### Finding the strain along [100] under uniaxial stress that gives Cu3SbS4 (I-42m) a chosen transverse strain

This section follows a search for the strain along [100] under uniaxial stress at which the transverse strain of Cu3SbS4 (I-42m) equals −0.36 % within 0.08 %, using HSE06 in the unnamed plane-wave code. We cannot choose the setting freely, because runs are possible only at -2, -1, +1 and +2 %.

At +2 %, the starting point, the result is −0.74 %. As a crystal that is stretched in one direction usually shrinks across it, and the present value is too low, the search moves towards −1 %. With this setting we obtain 0.38 %. A linear estimate based on the last two runs places the target at roughly +1.0 %. At +1 %, the closest setting we can use, the result is −0.37 %. This is within the tolerance of the target, so the search ends here.

The table below lists every run described above, in the order in which it was made.

| strain (%) | transverse strain (%) |
|---|---|
| 2 | −0.74 |
| −1 | 0.38 |
| 1 | −0.37 |